### Finding the pressure that gives SnPbO3 (cubic perovskite) a chosen band gap

Using PBE in Quantum ESPRESSO, we look for the pressure that brings the band gap of SnPbO3 (cubic perovskite) to 1.190 eV, within 0.030 eV. The runs can only be made at the following settings: 0, 2, 4 and 8 GPa.

The first run, at 0 GPa, gives 1.030 eV. The first run was made at an extreme setting, and the result was below the target. This leaves settings on one side only. We therefore try 2 GPa next and obtain 1.191 eV. That is close enough to 1.190 eV, and no further runs are needed. Between the runs, an interpolation gives about 1.99 GPa as the point where the value equals 1.190 eV exactly.